Calculations with PBEsol in GPAW 26.7.0 are used to find the pressure that gives CdSiAs2 (P3m1) a Fermi velocity of 4.347 ×10⁵ m/s, with a tolerance of 0.030 ×10⁵ m/s. The geometries were taken from earlier relaxations with LDA. Runs are available at 0, 1, 2 and 3 GPa and at no intermediate or further settings.

Starting at 0 GPa, the calculated value is 3.969 ×10⁵ m/s. The first run used a setting at one end of the available range, and the result was too low. Only settings on one side are therefore left, and 1 GPa was run next. It gave 4.148 ×10⁵ m/s. A linear estimate from the last two results gives about 2.1 GPa. The closest setting that can be used is 2 GPa, and it gives 4.337 ×10⁵ m/s. Since this is close enough to 4.347 ×10⁵ m/s, the search is complete.